We search 12 films that contain germanium for an ionisation energy of 4.63 eV, within 0.10 eV, calculating one candidate at a time with PBEsol in VASP.

The candidates and their band gaps, as found in earlier calculations, are these:

```
candidate           crystal structure             film  band gap (eV)
GeSnSb2Te3Se2(010)                 Cm            5.9 Å            0.7
Si2Ge3Sn(100)                   I-4m2  8.1 Å, H-capped            0.8
Ti2GeO6(001)                       C2           17.8 Å            3.4
Si4GeC(010)                      Imm2            3.6 Å            0.3
GeSnTeSe(010)                     R3m            8.4 Å            0.6
CdGeP2(110)                     I-42d            4.0 Å            1.2
AuGe2SbTe5(11-20)                P3m1            4.2 Å            0.4
GeSnO4(100)                   P-42_1m            9.2 Å            1.6
Si3Ge(11-20)                     P3m1  3.9 Å, H-capped            2.8
Ge5Te4S(010)                       Cm            8.2 Å            0.6
GeSnPbC(11-20)                   P3m1            4.0 Å            0.4
Si3Ge2Sn(100)                    Imm2  6.0 Å, H-capped            1.0
```

For films that contain germanium, previous calculations show a trend: the band gap and the ionisation energy mostly rise together. A larger band gap therefore suggests a higher ionisation energy.

We begin with Si4GeC(010). Its ionisation energy comes out as 4.46 eV. The result is below the target. We turn to AuGe2SbTe5(11-20), whose band gap is larger at 0.4 eV, and obtain 4.33 eV. The result for AuGe2SbTe5(11-20) moved away from the target, against the rule of thumb. So the band gap is not all that counts, and the search continues. To raise the result, we choose GeSnTeSe(010), whose band gap of 0.6 eV is larger. The calculation gives 4.66 eV. This result lies within the tolerance, which identifies the crystal being searched for.